A worked example: setting the minimum direct gap of Si3Sn2C5 (R3m) through the biaxial strain in the (10-10) plane

Our question concerns Si3Sn2C5 (R3m): for which biaxial strain in the (10-10) plane is its minimum direct gap equal to 2.036 eV, within a tolerance of 0.020 eV? We answer it by calculation, using VASP 6.6.1 with PBEsol. The calculations can be carried out only at the following settings: 0, +1, +2 and +3 %.

A first calculation is made at 0 %. The result is 2.188 eV. Since the first run sat at the edge of the available settings and its value was too high, the remaining settings all lie on one side. Of these, +2 % is tried next and gives 2.046 eV. Since this value is close enough to the target of 2.036 eV, the search is complete. It took two runs.